## Screening films that contain indium for a given work function

The work function of 12 films that contain indium is calculated one candidate after another with PBEsol in GPAW 26.7.0, until one is within 0.04 eV of 4.70 eV. Values of the mean nearest-neighbour distance from earlier calculations are available for the candidates and are summarised below.

```
candidate,crystal structure,film,mean nearest-neighbour distance (Å)
In4Au(100),C2/m,6.0 Å,2.8405
GaInTe2(11-20),R-3m,8.4 Å,2.7924
Ba5Mg3In2Ge5(100),–,"12 Å, In at the surface",2.9984
Sc2In(10-10),P6_3/mmc,12.9 Å,2.9249
Rb3In2AuS3(100),–,"10 Å, In at the surface",2.8166
InS(010),Pnnm,5.3 Å,2.6337
In2Cd(001),–,"8 Å, In at the surface",3.1743
In3Ag2(001),–,"11 Å, Ag at the surface",2.9422
MnInNi2(110),Heusler,6.3 Å,2.4992
In3AsP2(100),I4/mmm,5.9 Å,2.6967
InAuPdSn(11-20),P3m1,6.3 Å,2.6938
Al3InAs4(100),I4/mmm,5.4 Å,2.5791
```

For films that contain indium, earlier results indicate that the work function is mostly smaller when the mean nearest-neighbour distance is larger. This rule guided the next choice.

Starting with Rb3In2AuS3(100), the calculated work function is 4.55 eV. The value is below the target, and GaInTe2(11-20), with a smaller mean nearest-neighbour distance of 2.7924 Å, is tried next. It gives 4.60 eV. The value is under the target. Next is In3AsP2(100), whose mean nearest-neighbour distance is smaller, at 2.6967 Å. The result is 4.67 eV. With this result the search is complete: this crystal is the one required.